### GaSe (R3m): finding the biaxial strain in the (0001) plane that gives a chosen minimum direct gap

We seek the biaxial strain in the (0001) plane at which the minimum direct gap of GaSe (R3m) comes to 1.996 eV, within 0.050 eV. Each run is a calculation with HSE06@PBE in GPAW. Before these calculations, the structures were relaxed with r2SCAN+D3(BJ). Only the settings -1.2, 0, +1.2 and +2.4 % can be computed.

We begin at 0 %. The result is 1.704 eV.

With the value below the target, a probe at -1.2 % follows. It returns 2.026 eV.

The result falls within the tolerance around the target. The search is complete after two runs.

By interpolation, a value of precisely 1.996 eV corresponds to about -1.09 %.